Finding the biaxial strain in its plane that gives ZrHf2S6 (single layer) the band gap we want

Our goal here is a band gap of 1.41 eV for ZrHf2S6 (single layer), within 0.02 eV. We vary the biaxial strain in its plane and calculate each setting with rev-vdW-DF2 in CP2K 2026.2. The structures we start from come out of an earlier relaxation with PBEsol, not with the method used here. We can only run calculations at -2, -1, 0, +1 and +2 %, so those are the settings we have to work with.

We begin with -2 %, which gives 0.91 eV. Starting at an end of the range, we get a value that is too low. That leaves one direction to search in. 0 % comes next and gives 1.17 eV.

The linear estimate from the last two runs puts the target at about +1.8 %. So we go to +2 %, the nearest setting we have, which gives 1.40 eV. That is within the tolerance, so we stop here after three runs.